### AlGa4SbAs4 (Cm): finding the share of As replaced by P that gives the wanted Debye temperature

At what share of As replaced by P does the Debye temperature of AlGa4SbAs4 (Cm) reach 327.99 K, within 3.00 K? We answer this with SevenNet-l3i5 calculations in SevenNet 0.13.0. The calculations can be done at 25, 50, 75 and 100 %. No other settings are available.

At 100 %, the first run gives 349.01 K. Since the first setting was at the end of the list and gave a value that is too high, the remaining settings all lie on one side. We take 75 %. The result is 329.72 K. Good, that is within the tolerance. No more runs are needed.